Which of the 13 crystals with the rock-salt structure has a minimum direct gap of 2.96 eV, give or take 0.10 eV? I checked one candidate at a time with revTPSS calculations in VASP.

For guidance I had the mean atomic mass of all candidates already, as in this table.

```
candidate	mean atomic mass (u)
BaS	85
ZnO	41
CaO	28
SrS	60
CaSe	60
GaN	42
MgSe	52
MgS	28
BaO	77
NaCl	29
PbTe	167
MgO	20
RbF	52
```

The guide here was a trend from earlier results for crystals with the rock-salt structure, in which a higher mean atomic mass mostly comes with a smaller minimum direct gap.

Starting with BaS, I got a minimum direct gap of 2.38 eV. That is too low, so the next candidate needed a lower mean atomic mass: BaO, with 77 u. It gave 2.01 eV. Against the rule of thumb, BaO took the result further from the target, which shows that the mean atomic mass isn't all that matters. With the result too low, MgSe came next because of its lower mean atomic mass (52 u). It gave 2.87 eV. Since this is within the tolerance, this crystal is the answer, found after three runs.